## Finding the thickness of a film with (010) faces that gives NiCu2 (Immm) a chosen density of states near the Fermi level

At what thickness of a film with (010) faces does the density of states near the Fermi level of NiCu2 (Immm) reach 0.689 states/eV per atom, to within 0.007 states/eV per atom? We answer this with calculations using r2SCAN in VASP. The choice is restricted to 3.5, 7, 10.6 and 14.1 Å, since these are the only settings at which a run can be made.

At 7 Å, the starting point, the result is 0.766 states/eV per atom.

The value is too high, but from one run we cannot tell the direction. So we try 10.6 Å, which gives 0.689 states/eV per atom. The search is finished, since this value is close enough to 0.689 states/eV per atom. It took two runs.